Question: which biaxial strain in the (001) plane gives Bi4Te3S3 (R3m) a mean nearest-neighbour distance of 2.9915 Å, within 0.0020 Å? It is answered by runs with PBE+D3(BJ) in VASP. The setting must be one of 0, +1.5, +3 and +4.5 %, as no other runs are possible.

Starting at 0 %, the result is 2.9528 Å.
So far the result is too low, and stretching a crystal usually moves its atoms apart. This points to +3 % as the next setting. It gives 2.9790 Å.
Next comes +4.5 %, the available setting nearest to +4.4 %, where a straight line through the last two runs reaches the target. It gives 2.9925 Å.
This is within the tolerance, so the search ends here.